### Adjustment of the transverse strain of KLaTi2O6 (Amm2) by variation of strain along [001] under uniaxial stress

The target is a transverse strain of 0.34 % ± 0.03 % for KLaTi2O6 (Amm2). The strain along [001] under uniaxial stress is varied, and each setting is evaluated with PBE in VASP 6.6.1. No settings other than -2, -1, +1 and +2 % are accessible in the calculations.

The search was started at +2 %, where a value of -0.25 % was obtained. Because a crystal that is stretched in one direction usually shrinks across it, a result that is too low indicates on which side the next setting lies. +1 % was therefore run, giving -0.13 %. A linear estimate from the last two results places the target near -2.9 %. The closest available setting is -2 %, which gave 0.32 %. This lies within the tolerance, and the search was completed.

A complete list of the runs, in the order in which they were performed, is given in the table below.

```
strain (%)  transverse strain (%)
2                           -0.25
1                           -0.13
-2                           0.32
```